**Which of the crystals that contain cobalt has the wanted net spin moment per atom**

The target is a net spin moment per atom of 0.14 μB, within 0.03 μB. There are 10 crystals that contain cobalt to choose from. Candidates are calculated one by one, using SCAN in GPAW. Before these calculations, the structures were relaxed. The method for that step was PBE. The density of states near the Fermi level of every candidate is known from earlier calculations. Here they are.

```
candidate              DOS within 0.2 eV of the Fermi level (states/eV per atom)
CoBC (P-6m2)                                                                0.32
AlCoAg (P3m1)                                                               0.45
AlCoNi (P3m1)                                                               0.77
Al3CoNiIr (P3m1)                                                            0.28
AlCoCu (half-Heusler)                                                       1.06
VFeCoGe (F-43m)                                                             0.27
TiCo (CsCl type)                                                            0.53
CoRh (P4/mmm)                                                               1.02
CoNiSi2 (Pmm2)                                                              0.23
FeCo (CsCl type)                                                            0.34
```

Among crystals that contain cobalt, a higher density of states near the Fermi level mostly goes with a larger net spin moment per atom. Earlier results show this. We use it to pick the next candidate. The search begins with FeCo. The net spin moment per atom is 2.39 μB. Too high. The next candidate needs a lower density of states near the Fermi level. That is CoNiSi2, at 0.23 states/eV per atom. Its result is 0.12 μB. That is close enough to 0.14 μB. So this crystal is the answer. It took two runs.